## Volume per atom of Al2AsP (P3m1) as a function of biaxial strain in the (0001) plane

At which biaxial strain in the (0001) plane does the volume per atom of Al2AsP (P3m1) reach 22.408 Å³, within 0.060 Å³? This is determined by calculations with PBEsol in VASP 6.6.1. No settings other than 0, +1.2, +2.4 and +3.6 % were considered in the calculations.

A first run is made at 0 %. It gives 21.650 Å³. The next run used +1.2 %, which gave 22.039 Å³. This setting was chosen on the side indicated by physics, since stretching a crystal usually gives it more volume and the preceding value was too low. The target is estimated at about +2.3 % by a straight line through the two latest runs. The nearest setting that can be used is +2.4 %, and it gives 22.435 Å³. This value lies within the tolerance, so the search was concluded after three runs.